### Selection of a crystal with a target effective hole mass from crystals that contain sulfur

Calculations with LDA in CP2K 2026.2 were performed for one candidate at a time, in order to identify among 14 crystals that contain sulfur one whose effective hole mass is 0.292 mₑ, within 0.020 mₑ. The following table gives the minimum direct gap of the candidates, taken from earlier calculations.

| candidate | minimum direct gap (eV) |
|---|---|
| Ga8Se7S (P3m1) | 0.7 |
| Zn2CdS3 (I-4m2) | 1.5 |
| MgCdHgS3 (P3m1) | 0.6 |
| ZrSnSe2S2 (P3m1) | 1.1 |
| LaSF (P4/nmm) | 1.2 |
| Cd4Pb4SeS7 (Cm) | 1.5 |
| Sb4Se3S3 (Pm) | 0.9 |
| Mo2SeS3 (P3m1) | 1.4 |
| MgS2 (Pa-3) | 2.4 |
| Ga4Se3S (Cm) | 0.9 |
| Mg5Se2S3 (R3m) | 2.4 |
| ZrSO (P4/nmm) | 0.6 |
| In2CdS4 (spinel) | 1.2 |
| Zn6Te2Se3S (P3m1) | 0.3 |

In the search, use was made of the tendency, seen in earlier results for crystals that contain sulfur, of a larger minimum direct gap to go mostly with a larger effective hole mass.

First, Ga4Se3S was calculated, yielding an effective hole mass of 0.241 mₑ. Too low a result led to the choice of a crystal with a larger minimum direct gap, namely ZrSnSe2S2 (1.1 eV), which yielded 0.297 mₑ. The search was accordingly concluded, this crystal being the one that was looked for.